Picking a crystal with a given formation energy from crystals of four elements

We are looking for a crystal among 14 crystals of four elements with a formation energy of −2.83 eV/atom, give or take 0.10 eV/atom. Each candidate is calculated in turn with SevenNet-l3i5 in SevenNet. Earlier calculations give the mean nearest-neighbour distance for each candidate:

| candidate | mean nearest-neighbour distance (Å) |
|---|---|
| Zr2HfSiO8 (Pmm2) | 1.9967 |
| Cs3K2AgSb2 (R-3m) | 3.3962 |
| BaSrHf2O6 (I-42m) | 2.2257 |
| MgNb2Pb3O9 (P-3m1) | 2.1378 |
| RbSrFe4As4 (C2/m) | 2.5181 |
| Sr2TiSnO6 (P4/mmm) | 2.1465 |
| BaSrRu2O6 (P4/mmm) | 2.1669 |
| TiNbCo8Mo2 (P3m1) | 2.4573 |
| CuAgIrRu (P4mm) | 2.6795 |
| ScTa2AlO8 (P2) | 1.9427 |
| TaAlSn2O6 (P4/mmm) | 2.0901 |
| Ba2SrTi3O9 (P-3m1) | 2.1650 |
| FeCoNi3Pt3 (P-4m2) | 2.5615 |
| AlInFe2Co4 (P4/nmm) | 2.4990 |

The choice is guided by a trend seen in earlier results for crystals of four elements: the ones with a larger mean nearest-neighbour distance mostly have a higher formation energy.

The first candidate, AlInFe2Co4, gives −0.20 eV/atom. That is too high, so we pick a crystal with a smaller mean nearest-neighbour distance next: ScTa2AlO8, whose mean nearest-neighbour distance is 1.9427 Å. It gives −3.03 eV/atom. From the last two results, a straight line suggests a mean nearest-neighbour distance of about 1.9820 Å. Among the remaining crystals, Zr2HfSiO8 with 1.9967 Å is closest. It gives −2.89 eV/atom. This is close enough to the target of −2.83 eV/atom, so the search ends with this crystal after three runs.